## Determination of the strain along [100] under uniaxial stress at which HfSiO4 (Ima2) attains a prescribed minimum direct gap

The aim is to identify the strain along [100] under uniaxial stress for which the minimum direct gap of HfSiO4 (Ima2) equals 4.494 eV to within 0.005 eV. This is addressed by calculations with VASP at the PBE level. The settings accessible to the calculations are restricted to -1, -0.5, 0, +0.5 and +1 %.

At +1 %, a value of 4.539 eV is obtained. Since the value at the extreme setting used first was too high, the search was continued on the only remaining side, with +0.5 %. A value of 4.517 eV was obtained. A linear estimate from the last two runs places the target at about -0.02 %. The calculation is therefore performed at 0 %, the closest available setting, and yields 4.491 eV. Since the deviation from 4.494 eV is within the tolerance, this setting was accepted and the search was terminated after three runs.